**Setting the biaxial strain in the (110) plane to reach a wanted volume per atom for Si (diamond)**

The task: find the biaxial strain in the (110) plane at which Si (diamond) has a volume per atom of 20.845 Å³, give or take 0.030 Å³. Each trial is a PET-MAD-S 1.6 calculation run in UPET. Keep in mind that results can be obtained for 0, +0.75, +1.5 and +2.25 % only, so those are the settings we can check.

As a starting point we take 0 %, which gives 20.168 Å³. So far the result is too low. Here it helps that stretching a crystal usually gives it more volume. Following that, we move to +1.5 %, which gives 20.616 Å³. A straight line through the last two runs reaches the target at about +2.27 %. The nearest available setting is +2.25 %, and it gives 20.851 Å³. This meets the target of 20.845 Å³ within the tolerance, which took three runs in all.

Here is the complete list of runs, in the order in which they were done.

\begin{tabular}{lr}
\hline
strain (\%) & volume per atom (Å³) \\
\hline
0 & 20.168 \\
1.5 & 20.616 \\
2.25 & 20.851 \\
\hline
\end{tabular}